# SrMnBi2 (I4/mmm): control of the density by variation of the pressure

For SrMnBi2 (I4/mmm), the pressure is sought at which a density of 8.663 g/cm³ is obtained, with a tolerance of 0.050 g/cm³. All runs were carried out with N12 in VASP. Only the settings 0, 1.5, 3 and 6 GPa could be sampled in the runs.

The search is started at 0 GPa, which yields 8.381 g/cm³. It is known that pressure raises the density. With the value so far too low, 3 GPa was therefore calculated next, giving 8.952 g/cm³. A linear estimate from the last two runs places the target at about 1.5 GPa. The calculation is therefore performed at 1.5 GPa, the closest available setting, and yields 8.680 g/cm³. Since the deviation from 8.663 g/cm³ is within the tolerance, this setting was accepted and the search was terminated after three runs.